Selecting one of the crystals of space group P-6m2 by shear modulus

This section searches 9 crystals of space group P-6m2 for one with a shear modulus of 18 GPa within 1 GPa. Each candidate's shear modulus is calculated in turn with PBE+D3(BJ), using Quantum ESPRESSO.

The mean nearest-neighbour distance of each candidate is known from earlier calculations and is listed below.

```
candidate,mean nearest-neighbour distance (Å)
InSe,2.6591
InBAsN,2.0111
AlBAsN,1.8760
GaInS2,2.4401
InTe,2.8229
AlBPN,1.8258
GaBAsN,1.9020
AlBSbN,2.0042
GeSiC2,1.8245
```

Earlier results for crystals of space group P-6m2 show that those with a larger mean nearest-neighbour distance mostly have a lower shear modulus, and this guides the choice of candidates.

A first calculation, for AlBPN, returns 51 GPa. With the value above the target, a candidate with a larger mean nearest-neighbour distance is needed, and InSe (2.6591 Å) gives 15 GPa. With the value below the target, a candidate with a smaller mean nearest-neighbour distance is needed, and GaInS2 (2.4401 Å) gives 18 GPa. The result is within tolerance of the target, which identifies this as the crystal sought.